At which biaxial strain in the (100) plane does the mean nearest-neighbour distance of Ti2N (I4_1/amd) come to 2.048 Å? We accept results within 0.001 Å. The calculations use PBE in CP2K. Only the following settings are possible for the runs: -1.5, -1, -0.5 and 0 %.

The first result, at 0 %, is 2.053 Å.
The value so far is too high. We know that stretching a crystal usually moves its atoms apart. So the next run used -1 %. It gave 2.043 Å.
A straight line through the last two runs reaches the target at about -0.50 %. The nearest setting we can use is -0.5 %. It gives 2.048 Å.
So the target of 2.048 Å is met within the tolerance. It took three runs.